Question: which of these 12 crystals with the wurtzite structure reaches a lattice parameter c of 6.7596 Å, within 0.0800 Å? We answer it with vdW-DF-cx in VASP, one candidate per run. The table below lists the known mean atomic mass of each candidate.

| candidate | mean atomic mass (u) |
|---|---|
| SiGe | 50 |
| MgSe | 52 |
| SiSn | 73 |
| AlN | 20 |
| ZnO | 41 |
| CdS | 72 |
| MgTe | 76 |
| HfN | 96 |
| AlP | 29 |
| BN | 12 |
| WN | 99 |
| InN | 64 |

This rule holds for crystals with the wurtzite structure in earlier results: if the mean atomic mass is higher, the lattice parameter c is mostly larger too. It guides the search.

We start with AlN. Its lattice parameter c comes out as 4.9965 Å.

This falls short. We try CdS, with a higher mean atomic mass of 72 u. It gives 6.7564 Å.

This value is close enough to 6.7596 Å. We have found our crystal.